Tuning the density of Ti2TaW3 (P3m1) by biaxial strain in the (0001) plane

The question addressed here is at which biaxial strain in the (0001) plane the density of Ti2TaW3 (P3m1) equals 13.75 g/cm³ to within 0.02 g/cm³. Calculations with r2SCAN in VASP are used to answer it. The available runs are restricted to the settings -0.8, 0, +0.8 and +1.6 %.

Starting at 0 %, the calculation returns 13.98 g/cm³. The last value was too high. Because stretching a crystal usually lowers its density, the search continued at +0.8 %, where the value is 13.87 g/cm³. A straight line through the last two runs reaches the target at about +1.67 %. The nearest available setting is +1.6 %, which gives 13.76 g/cm³. The target of 13.75 g/cm³ is reached at +1.6 %, where the result is 13.76 g/cm³, after three runs.